The target is a volume per atom of 14.22 Å³ for TiVSiGe (Pm), within 0.02 Å³. I varied the biaxial strain in the (010) plane and calculated each setting with PBEsol in the unnamed plane-wave code. I can only run it at -1.6, -0.8, 0, +0.8 and +1.6 %.

The first run, at −1.6 %, gives 13.94 Å³.

The current value is too low. The relevant fact here is that stretching a crystal usually gives it more volume. Following it, the next setting is 0 %. That run gives 14.12 Å³.

From the last two runs, a linear estimate gives about +0.89 %. The closest available choice is +0.8 %. The result there is 14.23 Å³.

That is close enough to the target of 14.22 Å³, and I stopped there.